The task was to determine at which biaxial strain in the (001) plane SiGe3O8 (Immm) has a minimum direct gap of 2.7 eV to within 0.1 eV. I answered it with PBEsol+D3 runs in SIESTA 5.4.2. In this setup, runs are possible only at -3, -2, -1 and 0 %.

I began with a run at 0 %, which gave 1.9 eV. I started at the end of the available range and got a value that was too low. That leaves only the settings on one side, and I continued with -2 %, which gave 2.4 eV. A straight line through the last two runs reaches the target at about -3.2 %. The nearest available setting is -3 %, which gave 2.7 eV. The result lies within the tolerance of the target, so no further runs are needed.